Searching among films that contain aluminium for a given ionisation energy

One at a time, candidates from 10 films that contain aluminium are calculated with PBE in VASP, until one shows an ionisation energy of 5.346 eV within 0.030 eV.

Earlier calculations provide the band gap for all candidates, shown in the table.

| candidate | crystal structure | film | band gap (eV) |
|---|---|---|---|
| AlGa2InAs4(11-20) | R3m | 6.2 Å | 0.41 |
| Al4GeO8(001) | C2/m | 22.9 Å | 1.95 |
| Al2InN3(11-20) | P3m1 | 9.8 Å | 1.12 |
| Al2Ga2Sb3As(11-20) | R3m | 10.8 Å | 0.62 |
| Al2GaP3(11-20) | P3m1 | 5.8 Å | 0.52 |
| Al2GaSbAs2(010) | Cm | 4.2 Å | 1.70 |
| Al2SbAs(11-20) | P3m1 | 8.4 Å | 1.33 |
| Al2Ga2InAs5(010) | Cm | 4.1 Å | 1.73 |
| Al3GaSb3As(11-20) | R3m | 8.6 Å | 0.83 |
| Al3In2Sb4As(11-20) | R3m | 4.4 Å | 1.38 |

Among films that contain aluminium, a larger band gap has mostly gone with a higher ionisation energy in earlier results, and the search uses this as a guide.

Starting with Al2InN3(11-20), the ionisation energy comes out at 5.206 eV.

The value falls short of the target. Next is Al2SbAs(11-20), which has a larger band gap (1.33 eV), and it gives 5.138 eV.

This step, to Al2SbAs(11-20), went against the rule of thumb and away from the target. The band gap is therefore not everything, and the search continues. To bring the value up, a crystal with a larger band gap is chosen: Al2GaSbAs2(010), at 1.70 eV. It gives 5.328 eV.

With this result the target is met, and the search among the crystals is complete.